Objective: a band gap of 1.18 eV ± 0.09 eV among 10 crystals that contain nitrogen. Method: PBE0 in VASP, one candidate per run. Structures used here come from an earlier relaxation with PBE.

Candidates and their known mean atomic masses:

| candidate | structure | mean atomic mass (u) |
|---|---|---|
| CdSiN2 | R3m | 42.13 |
| YScN2 | P4/mmm | 40.47 |
| ScGa3N4 | Pm-3m | 38.77 |
| AlIn2BN4 | Cm | 40.43 |
| ScGaBN3 | P3m1 | 27.92 |
| SrMg2N2 | P-3m1 | 32.85 |
| ZnSiN2 | R3m | 30.37 |
| Nb3AlGa2N8 | Pm | 39.80 |
| ScAlB2N4 | Pm | 18.70 |
| Al2InN3 | P3m1 | 35.13 |

In earlier results for crystals that contain nitrogen, mean atomic masses and band gaps mostly moved in opposite directions: a higher mean atomic mass, a smaller band gap. This trend guides the selection here. The search begins with ZnSiN2, for which the result is 2.57 eV. Above target. The next candidate, YScN2, has a higher mean atomic mass of 40.47 u and returns 1.71 eV. The result is too high. CdSiN2, with a higher mean atomic mass (42.13 u), follows and gives 1.12 eV. The search ends here with this crystal. Total: three runs.